For WMoSe2S2 (single layer), I'm looking for the biaxial strain in its plane that gives a band gap of 1.63 eV ± 0.03 eV, using r2SCAN+rVV10 in the unnamed plane-wave code. For this check, the available settings are 0, +0.8, +1.6 and +3.2 %, so the answer has to come from one of those.

Run 1 at 0 % comes out at 1.76 eV. The value from the first run is too high, and that run used the end setting of the range. So the only settings worth trying are on the opposite side. With +1.6 % the result is 1.46 eV.

A straight line through the last two runs reaches the target at about +0.69 %. The nearest available setting is +0.8 %, which gives 1.65 eV. This one is inside the tolerance, and the search ends with three runs.